**Selecting from crystals of space group Pmn2_1 by degree of spin polarisation near the Fermi level**

Task: among 9 crystals of space group Pmn2_1, identify one whose degree of spin polarisation near the Fermi level is 66.0 % to within 2.0 %. The degree of spin polarisation near the Fermi level is obtained with PBE calculations in VASP, one crystal at a time. We begin with the mean nearest-neighbour distance of each candidate, known from earlier calculations.

| candidate | mean nearest-neighbour distance (Å) |
|---|---|
| CrFeBP | 2.14 |
| MgCuO2 | 1.97 |
| CrFeBAs | 2.12 |
| CrFeBSb | 2.19 |
| Cr2AsP | 2.34 |
| Co2SiGe | 2.31 |
| FeCoB2 | 1.96 |
| InCoAgSb | 2.63 |
| NdCoB2 | 2.05 |

In earlier results for crystals of space group Pmn2_1, the mean nearest-neighbour distance and degree of spin polarisation near the Fermi level mostly move in opposite directions, a larger mean nearest-neighbour distance going with a lower degree of spin polarisation near the Fermi level. This shapes the choice.

1. Candidate 1 is Cr2AsP, with a degree of spin polarisation near the Fermi level of 29.5 %.
2. Below target, so the next candidate has a smaller mean nearest-neighbour distance. This is MgCuO2, at 1.97 Å, giving 62.1 %.
3. Since the value falls short of the target, we choose a smaller mean nearest-neighbour distance: FeCoB2 (1.96 Å), which gives 66.2 %.

That is close enough to the target, so this crystal is the answer.